Calculations with PBE in VASP serve to determine the biaxial strain in the (001) plane at which TaNbSe8 (P422) reaches a volume per atom of 24.3 Å³, within 0.1 Å³. The accessible settings are limited to 0, +0.8, +1.6 and +2.4 %, and no intermediate values can be run.

At 0 %, the first run gives 23.3 Å³. Physically, stretching a crystal usually gives it more volume. The value so far being too low, the next run uses +1.6 % and produces 24.0 Å³. The last two runs, joined by a straight line, put the target near +2.29 %. +2.4 % is the closest available setting and gives 24.3 Å³. The search is complete, since this value is within the tolerance.